Calculations with rev-vdW-DF2 in CP2K 2026.2, carried out for one candidate at a time, are used to find which of 17 crystals that contain phosphorus has a band gap of 0.978 eV within 0.070 eV. The geometries used here come from an earlier relaxation with PBE. The following table gives the known mean atomic mass of every candidate.

| candidate | structure | mean atomic mass (u) |
|---|---|---|
| KPS3 | C2/m | 33.25 |
| Al12SbAsP10 | Amm2 | 34.59 |
| AlIn2AsP2 | Imm2 | 65.58 |
| Au3Bi2PS6 | P-3m1 | 102.68 |
| Al6PN5 | Cm | 21.91 |
| Al6SbP5 | Pmm2 | 36.54 |
| Li3Bi2PS6 | P-3m1 | 55.18 |
| Al2InP3 | Cmc2_1 | 43.62 |
| AlBPN | P3m1 | 20.69 |
| Li5PCl2 | P2/m | 17.07 |
| In5As3P2 | R3m | 86.08 |
| Ga6PN5 | Cm | 43.28 |
| In6PN5 | Cm | 65.83 |
| AlInAsP | P3m1 | 61.92 |
| Y3ZnTlAs3P | R3m | 88.02 |
| Ga4InAs2P3 | R3m | 63.65 |
| TaNbAsP | Imm2 | 94.94 |

Among crystals that contain phosphorus, a higher mean atomic mass has in earlier results mostly gone together with a smaller band gap, and the selection follows this relation.

The search begins with Li3Bi2PS6, whose band gap comes out as 0.483 eV. As the result falls short of the target, the next candidate has a lower mean atomic mass. This is Al12SbAsP10, at 34.59 u, which gives 0.969 eV. The result matches the target of 0.978 eV within the tolerance, so this is the crystal that was looked for.